At what biaxial strain in the (010) plane does the density of Co2Ge (Pnma) come to 9.00 g/cm³, within 0.02 g/cm³? To find out, we ran PET-OMat-S calculations in UPET at several settings. Only the settings -2, -1, 0, +1 and +2 % are available for runs, so the search is limited to these.

Starting from +2 %, the result is 8.91 g/cm³.

Our current value is too low. Physics points the way here: stretching a crystal usually lowers its density. Following that, we moved to 0 % and obtained 9.10 g/cm³.

The linear estimate from the last two runs is about +1.1 %. The closest setting we can use is +1 %, which yields 9.00 g/cm³.

With that, the result sits within the tolerance of the target, and the search closes after three runs.